## TlPd5As (P4/mmm): finding the strain along [100] under uniaxial stress that gives the wanted density

Using PBEsol in VASP 6.6.1, I searched for the strain along [100] under uniaxial stress at which TlPd5As (P4/mmm) has a density of 11.881 g/cm³, to within 0.005 g/cm³. The available runs cover -2, -1, 0, +1 and +2 % and nothing in between.

My first calculation is at +1 %. It gives 11.908 g/cm³. With the value too high, I used what is known from physics: stretching a crystal usually lowers its density. That pointed me to +2 %, and the run gave 11.878 g/cm³. That is within the tolerance, so I ended the search here after two runs. An interpolation between the runs puts exactly 11.881 g/cm³ at about +1.90 %.